## A search of crystals that contain silicon for a given minimum direct gap

Among 11 crystals that contain silicon, one with a minimum direct gap of 3.055 eV, within 0.200 eV, is sought. Calculations use PW91 in ABINIT, one candidate per run. Structural relaxation was done separately, with PBEsol, before these runs.

The candidates, with their known mean atomic mass:

```
candidate,structure,mean atomic mass (u)
TiSiO4,F-43m,23.3
Ca2Si,Pnma,36.1
SiGe,zinc blende,50.4
Si3Ge3N8,R3,29.6
SiGe3,P6_3mc,61.5
SiC,wurtzite,20.0
SiC,zinc blende,20.0
SiGeO4,F-43m,27.5
Sr2CaGa3Si3H3,R3,42.6
Li2BeSiO4,Pc,14.4
SiGeO4,Cmmm,27.5
```

Earlier results for crystals that contain silicon show that those with a higher mean atomic mass mostly have a smaller minimum direct gap. This guides the choice of the next candidate.

1. Ca2Si is calculated first and gives 0.206 eV.
2. The value is too low. Li2BeSiO4, whose mean atomic mass is lower at 14.4 u, gives 6.367 eV.
3. To bring the value down, Si3Ge3N8 (mean atomic mass 29.6 u, so higher) is tried: 3.164 eV.

The target is met within the tolerance, and this crystal ends the search.